## Dependence of the electron affinity of ZrPtSn2Se4S4 (single layer) on strain along the line at right angles to a shortest lattice vector under uniaxial stress

Target: an electron affinity of 5.482 eV ± 0.005 eV for ZrPtSn2Se4S4 (single layer). Parameter varied: strain along the line at right angles to a shortest lattice vector under uniaxial stress. Method: r2SCAN, the unnamed code. Calculations can be carried out at the following settings only: 0, +0.75, +1.5 and +3 %.

Starting at 0 %, the calculation yields 5.378 eV. Since the result at the extreme setting was already too low, the search continues on the one remaining side with +0.75 %, which gives 5.379 eV. Right direction, insufficient step. Next run at +1.5 %: 5.406 eV. On a linear estimate the target lies at about +3.61 %. Of the settings available, +3 % is nearest. It gives 5.480 eV. The result agrees with the target of 5.482 eV to within the tolerance, so the search is complete after four runs.